ZrHfTi2W8 (P3m1): vary biaxial strain in the (0001) plane until the in-plane stress is -4.601 GPa (tolerance 0.900 GPa). Calculated with PBE using the unnamed plane-wave code. Runs are available only at -2.4, -1.2, +1.2 and +2.4 %.

First run at -2.4 % gives -9.454 GPa. Because more stretching needs more tensile stress, a value that is too low calls for a step toward +1.2 %. Run at +1.2 %: 4.242 GPa. Estimate by straight line: -1.1 %. Next run at -1.2 %: -4.557 GPa. That meets the tolerance. No further runs needed.